## The thickness of a film with (11-20) faces at which Y2C (R-3m) reaches a target work function

Runs with r2SCAN in VASP are used to determine the thickness of a film with (11-20) faces at which Y2C (R-3m) has a work function of 2.983 eV, within 0.010 eV. Runs can be carried out at 5.3, 7.1, 8.9 and 10.7 Å, and nowhere in between.

A first run at 8.9 Å yields 2.801 eV. This is too low, and a single run does not show which way to move, so a second run is made at 5.3 Å. It gives 2.978 eV. The result is within the tolerance, and no further runs are needed.